A wanted minimum direct gap sought among crystals that contain silicon

Among 13 crystals that contain silicon, one with a minimum direct gap of 1.663 eV, within 0.200 eV, is sought. The minimum direct gap is calculated for one candidate after another with WC in ABINIT 10.8.3. All calculations were performed on structures relaxed with PBEsol.

Each candidate is listed below with its mean atomic mass, known in advance.

```
candidate,structure,mean atomic mass (u)
SiO2,I-42d,20
SnSiO4,Cmmm,35
SnSiO4,P2_1/c,35
Hf2TiSiO8,Cmm2,47
HfSiSn2O8,Cmm2,48
ZnSiO3,R32,28
Zr2HfSiO8,Pmm2,43
SiC,P6_3mc,20
SiO2,P1,20
Si5Sn3,P-43m,62
SiO2,P6_222,20
ZrSi5N8,R-3m,25
Si8GeSnC10,Pm,27
```

Earlier results for crystals that contain silicon indicate that a higher mean atomic mass mostly comes with a smaller minimum direct gap, and the candidates are chosen with this in mind.

The search starts with SiC, giving 3.286 eV. This is too high, so a crystal with a higher mean atomic mass is taken next: SnSiO4 (P2_1/c), with 35 u. It gives 2.071 eV. From a linear estimate through the last two results, the target corresponds to a mean atomic mass of about 40 u. The closest remaining candidate is Zr2HfSiO8, with 43 u, which yields 1.847 eV. With this result, the search is concluded. This crystal meets the target.